Target: a maximum zone-centre phonon frequency without LO shift of 240.8 cm⁻¹, within 30.0 cm⁻¹, among 10 crystals of three elements. Candidates were calculated one by one with LDA in VASP 6.6.1.

Earlier calculations give the volume per atom of each candidate:

```
candidate          volume per atom (Å³)
Zr3Ti3Hg2 (R32)                    18.5
Rb2ICl (R-3m)                      38.3
Na2ICl (R-3m)                      25.5
TiSi3C4 (P3m1)                     10.8
NaLi2As (Heusler)                  15.4
AlPbTe3 (P-31m)                    30.2
Al6As5P (P3m1)                     22.1
AlCo2Pb2 (P-3m1)                   18.3
Li2SiO3 (Cmc2_1)                    9.4
YAg3C (Pm-3m)                      16.4
```

Among earlier results for crystals of three elements, those with a larger volume per atom mostly have a lower maximum zone-centre phonon frequency without LO shift, which guides the choice here.

We began with TiSi3C4, which gives 864.0 cm⁻¹.

The value is too high, so the next candidate, AlPbTe3, has a larger volume per atom (30.2 Å³). It yields 257.0 cm⁻¹.

That identifies the crystal sought, and no further candidates are needed.